Among 13 sulfur-doped crystals, we search for one with a substitution energy of 0.882 eV within 0.200 eV, calculating each candidate separately with r2SCAN in the unnamed code. The change in volume per atom of each candidate is known from earlier calculations and is listed in the table below.

```
candidate  crystal structure                     defect  change in volume (%)
ZrTe                 WC type  S-doped, cell of 36 atoms                  −1.4
YSc5In2N8                R3m  S-doped, cell of 48 atoms                   2.2
LiF                rock salt  S-doped, cell of 54 atoms                   5.5
ZnSnAs2                I-42d  S-doped, cell of 32 atoms                   0.3
SrCa4O5                 C2/m  S-doped, cell of 30 atoms                   4.4
Ga3AlN4                 P3m1  S-doped, cell of 32 atoms                   4.4
Ti2CN                   Pmmn  S-doped, cell of 32 atoms                   3.6
ScVO4               I4_1/amd  S-doped, cell of 36 atoms                   3.4
BaCd2P2                P-3m1  S-doped, cell of 30 atoms                   0.5
HfP                 P6_3/mmc  S-doped, cell of 32 atoms                  −0.3
Zr8CN7                  C2/m  S-doped, cell of 32 atoms                   3.0
Ga2HgSe4                 I-4  S-doped, cell of 35 atoms                  −0.6
Ni3O8                    R-3  S-doped, cell of 33 atoms                   3.7
```

For sulfur-doped crystals, a larger change in volume per atom mostly goes with a higher substitution energy, as earlier results show. We use this to choose.

A first calculation on S-doped HfP returns 0.011 eV.

Too low, then. Next is S-doped BaCd2P2, whose change in volume per atom of 0.5 % is larger, and it yields −0.360 eV.

The value for S-doped BaCd2P2 went the wrong way, which shows that change in volume per atom alone does not decide the outcome. We go on. To bring the value up, the next candidate has a larger change in volume per atom: S-doped YSc5In2N8 (2.2 %). It returns 0.867 eV.

Since this crystal meets the target, the search is complete after three runs.